**Searching crystals that contain phosphorus for a target density**

Among 13 crystals that contain phosphorus, we searched for one with a density of 5.58 g/cm³, within 0.08 g/cm³, calculating the density with MACE-MPA-0+D3(BJ) in MACE 0.3.16 for one candidate at a time. For all candidates, the mean atomic mass was available beforehand and is listed below.

| candidate | structure | mean atomic mass (u) |
|---|---|---|
| In4P3N | R3m | 71 |
| Ga5AsP4 | Cm | 55 |
| GePbAsP | R3m | 96 |
| Ga3InAs3P | Pm | 72 |
| Na2NbPO6 | R32 | 27 |
| GeP | C2/m | 52 |
| GaIn3AsP3 | Imm2 | 73 |
| Al2AsP | Cm | 40 |
| Ga4SbAsP2 | R3m | 67 |
| Ga6AsP5 | Cm | 54 |
| ScGaIn2P4 | P3m1 | 59 |
| Ga5SbAs2P2 | R3m | 68 |
| GaAlP2 | Pmn2_1 | 40 |

The selection relied on a trend observed earlier for crystals that contain phosphorus: where the mean atomic mass was higher, the density was mostly higher as well. The calculation for GaIn3AsP3, the first candidate, yielded 4.82 g/cm³. As the result was too low, GePbAsP followed, with a higher mean atomic mass of 96 u. It gave 5.55 g/cm³. This crystal was accordingly the one sought, and no further candidates were examined after two runs.